The question is at what biaxial strain in the (11-20) plane the volume per atom of GaIn3O6 (R3) equals 12.073 Å³, give or take 0.030 Å³. Each run is a PBEsol calculation in the unnamed plane-wave code. Calculations can be done at -2.4, -1.2, 0, +1.2 and +2.4 % and at no other setting.

We start at −1.2 % and get 11.752 Å³. The value so far is too low. Since stretching a crystal usually gives it more volume, the next setting to try is +1.2 %. It gives 12.065 Å³. That is within the tolerance, so the search stops here.